# Screening of crystals that contain bismuth by density

This section looks for a density of 7.363 g/cm³, to within 0.200 g/cm³, among 9 crystals that contain bismuth. The density of each candidate is computed separately with PW91 in SIESTA. Each candidate's mean atomic mass is known beforehand and is given here.

| candidate | mean atomic mass (u) |
|---|---|
| ScPtBi (half-Heusler) | 150 |
| TaNbBi2 (Imm2) | 173 |
| Y2NbBiO7 (Imma) | 54 |
| LiBiO2 (I4_1/amd) | 62 |
| LiCr4BiO8 (I-4m2) | 39 |
| ScAlBi2O6 (P4/mmm) | 59 |
| KBiTe2 (R-3m) | 126 |
| YScPt2Bi2 (P-4m2) | 157 |
| YBi2 (Cmce) | 169 |

Among crystals that contain bismuth, a higher mean atomic mass has mostly gone with a higher density in earlier results, and the search uses this as a guide.

The search begins with ScPtBi. Its density is 10.636 g/cm³.

The value is too high, so we turn to LiBiO2, whose mean atomic mass is lower at 62 u. Its result is 7.336 g/cm³.

With a result inside the tolerance, this is the crystal sought, found after two runs.